This memo records a search for the pressure at which CaSi2 (R-3m) has a lattice parameter a of 3.793 Å, within 0.003 Å, using PBEsol in VASP. Runs are available only at the following settings: 0, 1, 2 and 4 GPa.

Run 1 at 0 GPa: 3.812 Å. The current value is too high. Since pressure usually shortens the lattice parameters, the next run uses 2 GPa. It gives 3.776 Å. The last two runs, joined by a straight line, give an estimate of about 1.1 GPa. The next run is at 1 GPa, the nearest setting available, and gives 3.793 Å. This satisfies the tolerance, so no further runs are needed. Total: three runs.

All runs described above are listed below in the order in which they were made.

```
pressure (GPa)	a (Å)
0	3.812
2	3.776
1	3.793
```